This section searches 10 crystals of three elements for one with a minimum direct gap of 8.112 eV to within 0.300 eV, calculating the minimum direct gap of each candidate in turn with GLLB-SC in GPAW 26.7.0. All structures had been relaxed with r2SCAN before these calculations. Candidates and their known mean atomic mass:

\begin{tabular}{lrr}
\hline
candidate & structure & mean atomic mass (u) \\
\hline
Ge2N2O & Cmc2\_1 & 37.9 \\
ZrHf3O8 & Amm2 & 62.9 \\
Li3BrO & Pm-3m & 23.3 \\
Cd3Te2S & Cm & 104.1 \\
Zn4Te3Se & I-42m & 90.4 \\
SnSiO4 & Pmmm & 35.1 \\
Zn5HgS6 & P3m1 & 60.0 \\
CsCaBr3 & cubic perovskite & 82.5 \\
ZnCdSe2 & R3m & 83.9 \\
CaSiF6 & Fm-3m & 22.8 \\
\hline
\end{tabular}

For crystals of three elements, earlier results indicate that the minimum direct gap is mostly smaller when the mean atomic mass is higher. This is used to select candidates.

The first candidate is Zn4Te3Se. Its minimum direct gap comes out as 1.925 eV. Below target, so the next choice is Ge2N2O, with a lower mean atomic mass of 37.9 u. It yields 4.904 eV. Since the result falls short of the target, the search turns to CaSiF6, whose mean atomic mass is lower, at 22.8 u. Its result is 13.895 eV. By a linear estimate, the target corresponds to a mean atomic mass of roughly 32.5 u. Of those left, SnSiO4, at 35.1 u, is the closest and yields 4.157 eV. A straight line through the previous two results gives a mean atomic mass of about 30.1 u for the target. Next is Li3BrO (23.3 u), the nearest remaining, with 8.248 eV. With a deviation from 8.112 eV inside the tolerance, this crystal is the one sought.